## Density of PtRu5 (P-6m2) as a function of biaxial strain in the (0001) plane

Question: at which biaxial strain in the (0001) plane does the density of PtRu5 (P-6m2) reach 14.345 g/cm³, within 0.030 g/cm³? Answered by calculations with PET-OMAD-S in UPET 0.3.1. Only the settings -0.75, 0, +0.75 and +1.5 % are available for calculation.

Run 1 (-0.75 %): 14.411 g/cm³. The value so far is too high. Since stretching a crystal usually lowers its density, the next setting is +0.75 %, on the side this indicates. It gives 14.125 g/cm³. Between -0.75 % and +0.75 % the result crosses the target. Run at 0 %: 14.267 g/cm³. No setting meets the target. The neighbouring settings -0.75 % and 0 % give results on either side of 14.345 g/cm³, but neither lies within the tolerance. The closer is -0.75 %, with 14.411 g/cm³. Linear interpolation between the two results reaches the target at about -0.41 %.